This section determines the biaxial strain in the (001) plane at which RhBi2 (P2_1/c) has an in-plane stress of 5.087 GPa, within 0.600 GPa, using r2SCAN in VASP 6.6.1. At present, runs can be set up at -3, -1.5, +1.5 and +3 % only.

The search begins at −1.5 %, which gives −2.918 GPa. Because more stretching needs more tensile stress, a value that is too low calls for a move toward +3 %. The run there gives 5.003 GPa. This lies within the tolerance, and the search ends here.